## Crystals of space group F-43m that contain cobalt: search by minimum optical phonon frequency

We search 15 crystals of space group F-43m that contain cobalt for a minimum optical phonon frequency of 292.37 cm⁻¹ within 4.00 cm⁻¹, running PBEsol in VASP 6.6.1 for one candidate after another. Known values of mean nearest-neighbour distance from earlier calculations are collected here for all candidates.

```
candidate,mean nearest-neighbour distance (Å)
ZrInFeCo,2.672
CrCoRuSi,2.481
BeFeCoSi,2.302
MnCoRuSi,2.478
FeCoRuSi,2.473
AlCoNiRu,2.487
Be5Co,2.143
MnCoRhGe,2.532
AlCoCuRu,2.505
Fe2CoGe,2.439
CoNi2Cu,2.403
MnCoIrSi,2.509
AlCoCuRh,2.503
MnCoOsSi,2.493
AlCoCuIr,2.515
```

In earlier results for crystals of space group F-43m that contain cobalt, the minimum optical phonon frequency is mostly lower where the mean nearest-neighbour distance is larger. The search relies on this within these crystals. First, Fe2CoGe is calculated, giving a minimum optical phonon frequency of 216.94 cm⁻¹. Too low. The next candidate, Be5Co, has a smaller mean nearest-neighbour distance of 2.143 Å and gives 293.68 cm⁻¹. This is the crystal the search was looking for.